This page follows a search among 14 crystals that contain nickel for a Fermi velocity of 8.5 ×10⁵ m/s, within 0.3 ×10⁵ m/s. Each candidate gets its own PBEsol calculation in VASP 6.6.1. The following table gives the volume per atom of the candidates, taken from earlier calculations.

```
candidate     structure  volume per atom (Å³)
FeCoNi2           I-4m2                  10.6
Fe2NiPt            Pmm2                  12.1
In3Ni        Cu3Au type                  19.6
CoNiCu2           I-4m2                  10.8
HfNbNi2          P4/mmm                  14.7
NiAgO2             R-3m                  11.1
Ni2P       antifluorite                  11.6
NiAuO2             R-3m                  11.2
NiGe        zinc blende                  18.0
CoNi2Cu            C2/m                  10.6
Ni2Mo              Immm                  11.9
NiSb          rock salt                  17.4
FeNi2Pd             R3m                  11.8
Fe2NiRu          P4/mmm                  11.5
```

For crystals that contain nickel, earlier results link a larger volume per atom to a higher Fermi velocity in most cases, and we pick candidates accordingly. First comes CoNiCu2, with a result of 2.1 ×10⁵ m/s. The result is too low. Next comes NiGe, whose volume per atom is larger at 18.0 Å³, and it yields 7.9 ×10⁵ m/s. From the last two points, a straight line gave about 18.7 Å³ for the volume per atom at the target. In3Ni, with 19.6 Å³, was nearest among those left and gave 8.6 ×10⁵ m/s. That makes this crystal the one we want, and we stop here.